In this search, the setting that changes is the strain along [110] under uniaxial stress, and the goal is a mean nearest-neighbour distance of 2.1416 Å for BaSr2Ti3O9 (P4/mmm), within 0.0004 Å. All runs use PET-OMat-S in UPET. It helps to keep in mind that the calculations cover just -1.5, 0, +1.5 and +3 %, and nothing beyond these settings.

Starting at 0 %, the calculation returns 2.1396 Å. It is known that stretching a crystal usually moves its atoms apart. Because the result obtained so far is too low, the next run uses +3 %, and it yields 2.1437 Å. Drawing a straight line through the two most recent results points to about +1.5 %. We take the closest setting, +1.5 %, and get 2.1414 Å. The value now falls within the accepted range around the target, so the search is complete after three runs.

The table below lists every run described above, in the order in which it was carried out.

\begin{tabular}{lr}
\hline
strain (\%) & mean nearest-neighbour distance (Å) \\
\hline
0 & 2.1396 \\
3 & 2.1437 \\
1.5 & 2.1414 \\
\hline
\end{tabular}